### Strain along [100] under uniaxial stress and the uniaxial stress of As4TeSeS4 (Imm2)

Calculations with r2SCAN+D3(BJ) in VASP were used to find at which strain along [100] under uniaxial stress the uniaxial stress of As4TeSeS4 (Imm2) came to 0.960 GPa, within 0.200 GPa. The settings open to the runs were limited to -3, -1.5, +1.5 and +3 %.

The first calculation was done at -3 % and gave -2.572 GPa. The value so far was too low. Since more stretching needs more tensile stress, the next run used -1.5 %, which gave -1.210 GPa.

A linear estimate from the last two runs put the target at about +0.9 %, so the next run was at +1.5 %, the closest setting available. It gave 1.045 GPa. This met the target within the tolerance. In all, three runs were made.